Which strain along [110] under uniaxial stress gives BaMnSb2 (I4/mmm) a transverse strain of 0.45 %? We accept results within 0.04 %. The calculations use VASP 6.6.1 with r2SCAN. The choice is limited to -1.5, -0.75, +0.75 and +1.5 %. A run at a setting in between is not possible.

At +1.5 %, the first run gives -0.35 %.

With the value too low, and knowing that a crystal that is stretched in one direction usually shrinks across it, we choose +0.75 %. This run gives -0.20 %.

The last step went the right way, but not far enough. So we go on to -0.75 %. It gives 0.22 %.

Fit a straight line to the last two points. It predicts the target at about -1.57 %. So we try -1.5 %, which gives 0.42 %.

That is within the tolerance, so the search stops here.

The runs are summed up in the table that follows. They appear in the order in which they were made.

<table>
<tr><th>strain (%)</th><th>transverse strain (%)</th></tr>
<tr><td>1.5</td><td>-0.35</td></tr>
<tr><td>0.75</td><td>-0.20</td></tr>
<tr><td>-0.75</td><td>0.22</td></tr>
<tr><td>-1.5</td><td>0.42</td></tr>
</table>